## Setting the band gap of In6WO12 (R-3) by varying the biaxial strain in the (0001) plane

The aim here is to find the biaxial strain in the (0001) plane at which the band gap of In6WO12 (R-3) comes to 1.74 eV, within 0.02 eV. Each step is a PBEsol calculation run in VASP. Calculations are available only at 0, +1.5, +3 and +4.5 %, so the answer has to be one of these settings.

We begin at +3 % and obtain 1.83 eV.

The value is above the target. With only one point we cannot tell the direction, so we try 0 % as well, which gives 2.05 eV.

A linear estimate based on the last two results gives about +4.2 %. The closest setting available is +4.5 %, and there the result is 1.73 eV.

That is close enough to 1.74 eV, and the search stops after three runs.